The task is to find the pressure that gives Zn2PH (P-6m2) a volume per atom of 15.564 Å³, to within 0.050 Å³. The volume per atom is calculated with r2SCAN in VASP 6.6.1. The settings open to calculation are 0, 2, 4 and 6 GPa.

A first calculation at 0 GPa gives 16.008 Å³. The value so far is too high. It is known that pressure lowers the volume per atom. The next setting is therefore 4 GPa, on the side this points to. It gives 15.239 Å³. By a linear estimate, the target lies at about 2.3 GPa. The closest setting we can use is 2 GPa, which gives 15.598 Å³. This value is close enough to the target of 15.564 Å³. No further run is needed.